The aim here is to find the biaxial strain in the (0001) plane at which LiNbS2 (P-6m2) has a density of 4.46 g/cm³ to within 0.01 g/cm³. We address this with PBEsol in VASP 6.6.1. Runs are available at -1.5, -1, -0.5 and 0 % and at no other settings.

A first run at 0 % returns 4.36 g/cm³. The value so far is too low. Since stretching a crystal usually lowers its density, the next run moved to -1 %, which gave 4.42 g/cm³. Following a straight line through the two most recent runs, we expect the target around -1.67 %. At -1.5 %, the nearest available setting, we obtain 4.46 g/cm³. This is within the tolerance of the target value, so the search ends here after three runs.